For GaInSeS (P3m1), we look for the biaxial strain in the (0001) plane that gives a density of 4.62 g/cm³ (within 0.02 g/cm³). Calculations with MACE-MPA-0+D3(BJ) in MACE 0.3.16 will tell us. Runs are possible at -2.4, -1.2, 0, +1.2 and +2.4 %, and at no other setting.

Run one, at 0 %, gives 4.72 g/cm³.

We are too high at the moment. Recall that stretching a crystal usually lowers its density. This points us to +2.4 %, which gives 4.55 g/cm³.

A linear estimate from the last two runs puts the target near +1.4 %. We take the closest setting we have, +1.2 %. The result is 4.63 g/cm³.

The result lies within the tolerance. The search is over after three runs.

Here is the full list of runs. The order is the order of calculation.

```
strain (%)  density (g/cm³)
0                      4.72
2.4                    4.55
1.2                    4.63
```